Among 10 films that contain magnesium, the aim is to find one with a surface energy of 1.01 J/m², within 0.04 J/m², by calculating the surface energy with r2SCAN in the unnamed plane-wave code for one candidate after another. The mean nearest-neighbour distance of each candidate is known from earlier calculations and is listed below.

\begin{tabular}{lrrr}
\hline
candidate & crystal structure & film & mean nearest-neighbour distance (Å) \\
\hline
Mg3N2(11-20) & R-3c & 10.8 Å & 2.05 \\
Mg3Zn2O5(010) & Immm & 8.6 Å & 2.10 \\
MgNb2S4(001) & Pnnm & 5.0 Å & 2.40 \\
MgHgS2(010) & Cm & 6.2 Å & 2.42 \\
Mg2Cd3Te3Se2(010) & Cm & 4.5 Å & 2.60 \\
Mg2AlAgS4(100) & I-42m & 8.5 Å & 2.29 \\
Mg3ZnIn2(010) & P-62m & 14.9 Å & 2.96 \\
MgCdTe2(11-20) & P3m1 & 11.4 Å & 2.77 \\
MgTaNbO6(100) & P-42\_1m & 7.1 Å & 1.91 \\
MgCd5SeS5(10-10) & P31m & 6.2 Å & 2.47 \\
\hline
\end{tabular}

Since earlier results for films that contain magnesium show a larger mean nearest-neighbour distance mostly going with a lower surface energy, the candidates are chosen accordingly. The first candidate is MgTaNbO6(100), and its surface energy comes out as 1.19 J/m². Too high a result calls for a larger mean nearest-neighbour distance, and Mg3N2(11-20), with 2.05 Å, gives 1.69 J/m². For Mg3N2(11-20), the result moved away from the target, against the rule of thumb, so the mean nearest-neighbour distance is evidently not all that counts. The search goes on. Since the result is too high, the next candidate has a larger mean nearest-neighbour distance. This is MgCd5SeS5(10-10), at 2.47 Å, and it gives 0.46 J/m². A straight line through the last two results puts the target at a mean nearest-neighbour distance of about 2.28 Å. Of those left, Mg2AlAgS4(100) comes nearest (2.29 Å), and it gives 0.96 J/m². Too low a result calls for a smaller mean nearest-neighbour distance, and Mg3Zn2O5(010), with 2.10 Å, gives 0.99 J/m². The crystal thus meets the target within the tolerance, and the search ended.